# Adjustment of biaxial strain in the (010) plane to meet a maximum atomic spin moment specification for LuVIn (Fmm2)

To find the biaxial strain in the (010) plane that brings the maximum atomic spin moment of LuVIn (Fmm2) to 2.05 μB (within 0.01 μB), a series of PBEsol calculations was run in the unnamed plane-wave code. Runs are available only at -1.5, -0.75, 0, +0.75 and +1.5 %.

A first calculation at 0 % returns 2.08 μB.

Too high. With only one point the direction is unclear, so −0.75 % was tried next, giving 2.05 μB.

This lies within tolerance of the target of 2.05 μB, and the search ends after two runs.